We seek the thickness of a film with (001) faces that brings the electron affinity of Na4ZnCdS4 (I222) to 3.038 eV. The tolerance is 0.004 eV. Calculations use LDA in CP2K 2026.2. We used structures relaxed with r2SCAN. Calculations are available only at 5.4, 10.9, 16.3 and 21.8 Å.

Run one uses 21.8 Å and gives 3.062 eV. The search began at an end of the available settings. That result exceeds the target. The next candidate is 10.9 Å, on the only side left. It yields 3.038 eV. The tolerance is met, and the search ends here.